The question here is which of 12 crystals of four elements has a volume per atom of 8.783 Å³, within 0.700 Å³. The volume per atom is calculated with MACE-MPA-0 in MACE 0.3.16, one candidate at a time. For each candidate, the mean atomic mass is known in advance, as listed here.

```json
[
  {"candidate": "Mg2Co3Ni3C2 (P-4m2)", "mean atomic mass (u)": 42.55},
  {"candidate": "Ba2RuSnO6 (P4/mmm)", "mean atomic mass (u)": 59.04},
  {"candidate": "HfTiWC (P-6m2)", "mean atomic mass (u)": 105.55},
  {"candidate": "MnCr2AuO4 (C2/m)", "mean atomic mass (u)": 52.49},
  {"candidate": "Mg2ZnCdTe4 (R3m)", "mean atomic mass (u)": 92.10},
  {"candidate": "Al4Ga2Sb3As3 (Cm)", "mean atomic mass (u)": 69.79},
  {"candidate": "GaB2AsN4 (Pm)", "mean atomic mass (u)": 27.79},
  {"candidate": "K2TlBi3S6 (C2/m)", "mean atomic mass (u)": 91.82},
  {"candidate": "La2HfZnO6 (Fm-3m)", "mean atomic mass (u)": 61.77},
  {"candidate": "Mg2TiSnO6 (R3)", "mean atomic mass (u)": 31.12},
  {"candidate": "BaTiCuO4 (I4mm)", "mean atomic mass (u)": 44.68},
  {"candidate": "La2YScO6 (Amm2)", "mean atomic mass (u)": 50.77}
]
```

Since earlier results for crystals of four elements show that a higher mean atomic mass mostly goes with a larger volume per atom, this trend serves as a guide in the search.

The first candidate is Mg2ZnCdTe4, and its volume per atom comes out as 33.847 Å³.

Being above the target, this points to a lower mean atomic mass, so we try GaB2AsN4 at 27.79 u. It yields 9.172 Å³.

This settles the question: GaB2AsN4 gives 9.172 Å³, close enough to 8.783 Å³, after two runs.